# Pressure needed for a chosen lattice parameter c in ZrHfTi2O8 (Pmm2)

At what pressure does the lattice parameter c of ZrHfTi2O8 (Pmm2) reach 10.067 Å, within 0.010 Å? Calculations with PBEsol in Quantum ESPRESSO 7.5 were used to find out. Bear in mind that we can only look at 0, 2.5, 5 and 7.5 GPa, since those are the settings for which runs can be done here.

A first calculation at 0 GPa yields 10.273 Å. The value so far is too high. Since pressure usually shortens the lattice parameters, the next setting to try is 2.5 GPa, which gives 10.198 Å. From the last two runs, a linear estimate places the target at about 6.9 GPa. At 7.5 GPa, the closest available setting, the result is 10.072 Å. The search is finished: the result lies within the tolerance, reached in three runs.